**Tuning the volume per atom of Mg5HgSe2S4 (P3m1) by biaxial strain in the (11-20) plane**

We want the biaxial strain in the (11-20) plane at which Mg5HgSe2S4 (P3m1) has a volume per atom of 23.583 Å³, to within 0.040 Å³. The runs below use PBEsol in VASP. Keep in mind that the calculations are available at -4.5, -3, -1.5 and 0 % and at no other settings.

A first calculation at 0 % returns 24.165 Å³.

The current value is too high, and stretching a crystal usually gives it more volume. This points to −1.5 % as the next setting. The run gives 23.859 Å³.

Drawing a straight line through the last two results, the target falls at about −2.9 %. The nearest setting we can use is −3 %. It gives 23.575 Å³.

That result is close enough to the target, and the search ends.